## Picking a crystal with a given minimum direct gap from crystals that contain potassium

Goal: among 11 crystals that contain potassium, find one whose minimum direct gap is 5.962 eV, allowing 0.200 eV either way. We run HSE06 in VASP for one candidate at a time. The structures used here come from an earlier relaxation with PBE.

Here are the candidates with their known mean atomic mass:

| candidate | structure | mean atomic mass (u) |
|---|---|---|
| K2CuSb | Cmcm | 66 |
| K2SeO | P-6m2 | 43 |
| KScTi2O6 | Amm2 | 28 |
| K3GaTe3 | P2_1/c | 81 |
| K3TiF7 | P4/mbm | 27 |
| K2AlAgCl6 | Fm-3m | 43 |
| KHf2BiO6 | Pmm2 | 70 |
| KCaCO3F | P-6m2 | 23 |
| K6BrCl5 | P2/m | 41 |
| KAgO | half-Heusler | 54 |
| KScBr4 | Cmmm | 67 |

In earlier results for crystals that contain potassium, the crystals with a smaller minimum direct gap were mostly the ones with a higher mean atomic mass, so we use the mean atomic mass to guide the search. We start with KScTi2O6, which gives 4.641 eV. The result is below the target, so we move to a lower mean atomic mass and try KCaCO3F, at 23 u. It gives 6.078 eV. This is close enough to the target of 5.962 eV, so the search ends with this crystal after two runs.